Exercise: find the biaxial strain in the (001) plane for which the volume per atom of Si4Ge4SnC (Cm) equals 20.060 Å³ to within 0.030 Å³. We use PBEsol, as implemented in VASP 6.6.1. Only the settings -0.8, 0, +0.8 and +1.6 % are available for the calculations.

We begin at 0 %. The result is 19.650 Å³. We have a value that is too low. It is known that stretching a crystal usually gives it more volume. That points the search toward +1.6 %. With +1.6 % we obtain 20.075 Å³. That is close enough to 20.060 Å³. No further run is needed.